## Worked example: choosing among crystals that contain yttrium by maximum zone-centre phonon frequency without LO shift

Using WC calculations in GPAW, one crystal at a time, we look among 8 crystals that contain yttrium for a maximum zone-centre phonon frequency without LO shift of 607.41 cm⁻¹, within 4.00 cm⁻¹. The table below lists, for each candidate, the mean nearest-neighbour distance obtained in earlier calculations.

| candidate | structure | mean nearest-neighbour distance (Å) |
|---|---|---|
| YSe | rock salt | 2.85 |
| YSn3 | Cu3Au type | 3.29 |
| YHg | CsCl type | 3.18 |
| YPb3 | Cu3Au type | 3.40 |
| YGa2N3 | Immm | 2.14 |
| YZn | CsCl type | 3.05 |
| YNiBi | half-Heusler | 2.77 |
| YCu | CsCl type | 2.97 |

Earlier results for crystals that contain yttrium show that mean nearest-neighbour distance and maximum zone-centre phonon frequency without LO shift mostly move in opposite directions, so that a larger mean nearest-neighbour distance tends to go with a smaller value of maximum zone-centre phonon frequency without LO shift. We use this to guide the choice among the candidates. We start with YSe, for which the calculation gives 212.65 cm⁻¹. This is too low, so we turn to a crystal with a smaller mean nearest-neighbour distance: YGa2N3, whose mean nearest-neighbour distance is 2.14 Å. It gives 605.27 cm⁻¹. With this result the search ends, since the crystal matches the target of 607.41 cm⁻¹.